Finding the pressure that gives TiMoS4 (P-6m2) a wanted lattice parameter c

At which pressure does the lattice parameter c of TiMoS4 (P-6m2) reach 11.2567 Å, within 0.0300 Å? We answer this with PBE+D3(BJ) calculations in VASP 6.6.1. Only the settings 0, 2, 4 and 6 GPa are available for runs.

We start at 0 GPa and get 11.8701 Å.

Because pressure usually shortens the lattice parameters, a value that is too high points to 2 GPa. That run gives 11.5843 Å.

Draw a straight line through the last two results: it hits the target near 4.3 GPa. The nearest setting we can use is 4 GPa, and it gives 11.3881 Å.

A linear estimate from the last two runs points to about 5.3 GPa, so we run at 6 GPa, the closest setting, and get 11.2485 Å.

The result is within the tolerance, so no more runs are needed. The search took four runs.